The shortest interatomic distance of GaN (zinc blende) depends on the isotropic strain. We look for the setting that gives 1.948 Å, within 0.004 Å. Each run uses LDA in the unnamed plane-wave code. Our data set gives results at -3, -2, -1.5, -1, 0, +1, +1.5, +2, +2.5 and +3 % only.

We start at +2.5 %. The result is 1.977 Å. Here stretching the lattice lengthens the bonds. Our result is too high, so +2 % is the sensible next step. It yields 1.968 Å. The linear estimate from the last two runs is about +0.89 %. The nearest setting we can use is +1 %. The result is 1.949 Å. This is close enough. We end the search here.

The table lists every run above in the order it was made.

```
strain (%)  shortest distance (Å)
2.5                         1.977
2                           1.968
1                           1.949
```